Among 10 crystals that contain aluminium, I looked for one with a basal-plane phonon-limited resistivity at 300 K of 13.5 μΩ cm to within 0.8 μΩ cm, running PBEsol in the unnamed plane-wave code on one candidate after the other.

For each candidate, the Drude plasma energy from earlier calculations is as follows.

```
candidate	structure	Drude plasma energy (eV)
NbAlCuAg	P4mm	4.85
BaMgAl3	I-4m2	3.83
AlNi	R-3m	6.36
AlAg	P-3m1	6.68
Al2Cu	P-3m1	7.56
AlGa2AsN2	P3m1	3.42
TiAl3Ni2	P4/mmm	4.34
Li3Al2	R-3m	5.32
Al2PN	R-3m	5.77
AlCu	R-3m	8.32
```

The choice follows a trend seen in earlier results for crystals that contain aluminium: those with a higher Drude plasma energy mostly have a lower basal-plane phonon-limited resistivity at 300 K. First up is AlGa2AsN2. Its basal-plane phonon-limited resistivity at 300 K comes out at 58.4 μΩ cm. That is too high, so the next pick has a higher Drude plasma energy: Al2Cu, with 7.56 eV. It gives 4.6 μΩ cm. Drawing a straight line through the last two results gives a Drude plasma energy of roughly 6.88 eV. The closest remaining match is AlAg at 6.68 eV, with a result of 7.3 μΩ cm. Linearly, the last two results point to a Drude plasma energy near 4.66 eV. The next candidate is NbAlCuAg, whose Drude plasma energy of 4.85 eV is nearest, and it gives 9.1 μΩ cm. To bring the value up, the next candidate has a lower Drude plasma energy: TiAl3Ni2 (4.34 eV). The result is 13.8 μΩ cm. The value is acceptably close to 13.5 μΩ cm, which makes this crystal the answer.